We look for the pressure that brings the minimum direct gap of AlN (rock salt) to 5.74 eV, within 0.02 eV, using PBEsol calculations in VASP 6.6.1. Runs are possible only at the following settings: 0, 1.5, 3 and 6 GPa.

First run: 0 GPa, giving 5.65 eV. Since the first run sat at one end of the range and came out too low, only the settings on the opposite side are left. 3 GPa is next and gives 5.81 eV.

The last two runs give a linear estimate of about 1.7 GPa. At 1.5 GPa, the nearest available setting, the result is 5.73 eV. The result is close enough to 5.74 eV, and the search is complete after three runs.